Which of 12 crystals that contain aluminium has a band gap of 1.34 eV, within 0.10 eV? We calculate the band gap one candidate at a time with r2SCAN in VASP 6.6.1. Structures used here come from earlier relaxations with PBEsol. For every candidate, the mean atomic mass is known beforehand and given below.

```
candidate	mean atomic mass (u)
LiAlSn2O6 (R3)	36.7
Al6Co2NiCuPt2 (Pmm2)	66.0
Al4CoNi3 (Pm)	42.9
Al2GaN3 (Pm)	27.6
Sc3AlGaBN6 (Cm)	27.2
AlCoAg (P3m1)	64.6
Al2CoCu (Pmc2_1)	44.1
AlGa4InAs6 (Cm)	72.5
ZnAl4 (Ccce)	34.7
AlGa2N3 (P-3m1)	34.7
Al4InP5 (R3m)	37.8
Sc5AlN6 (C2/m)	28.0
```

Among crystals that contain aluminium, a higher mean atomic mass has mostly gone with a smaller band gap in earlier results, and the search uses this as a guide.

We begin with AlGa4InAs6, which gives 1.02 eV. The value is short of the target, so we pick Al6Co2NiCuPt2, whose mean atomic mass is lower at 66.0 u. The calculation gives 0.00 eV. Against the rule of thumb, Al6Co2NiCuPt2 took the value further from the target. The mean atomic mass alone does not decide the outcome, and we go on. Since the value is below the target, we turn to Al2CoCu, with a lower mean atomic mass of 44.1 u. It returns 0.00 eV. The result falls short of the target. We move to a lower mean atomic mass and take Al2GaN3 (27.6 u), which yields 3.72 eV. From the last two results, a linear estimate points to a mean atomic mass of roughly 38.2 u. Among those left, Al4InP5 is closest with 37.8 u. It returns 1.41 eV. This is within the tolerance, so this crystal is the one sought.